Which of the crystals that contain germanium reaches the wanted minimum optical phonon frequency

Among 10 crystals that contain germanium, the one with a minimum optical phonon frequency of 82 cm⁻¹, within 7 cm⁻¹, was sought by calculating one candidate after another with PBE in CP2K 2026.2. Known from earlier work, the bulk modulus of each candidate appears in the table below.

\begin{tabular}{lrr}
\hline
candidate & structure & bulk modulus (GPa) \\
\hline
TiVGe2 & Pmm2 & 131.6 \\
Si2GeC & P-4m2 & 114.7 \\
HfGeO4 & I-4m2 & 165.8 \\
Ge7C & P3m1 & 68.6 \\
GeSiC2 & P-4m2 & 191.2 \\
Hf2GeSn & R3m & 88.2 \\
Ge3C5 & P-43m & 198.2 \\
Si3Ge5 & P-43m & 69.7 \\
ZrSi2Ge2C & Imm2 & 90.8 \\
SiGe7Sn2 & R3m & 53.6 \\
\hline
\end{tabular}

For crystals that contain germanium, previous results indicate that the minimum optical phonon frequency is mostly higher when the bulk modulus is higher, and the search made use of this.

The first calculation, for SiGe7Sn2, gives a minimum optical phonon frequency of 36 cm⁻¹.

Being too low, the result leads to Hf2GeSn, a candidate with a higher bulk modulus of 88.2 GPa. Its calculation gives 92 cm⁻¹.

Being too high, the result leads to Si3Ge5, a candidate with a lower bulk modulus of 69.7 GPa. Its calculation gives 88 cm⁻¹.

This crystal meets the target within the tolerance and ends the search.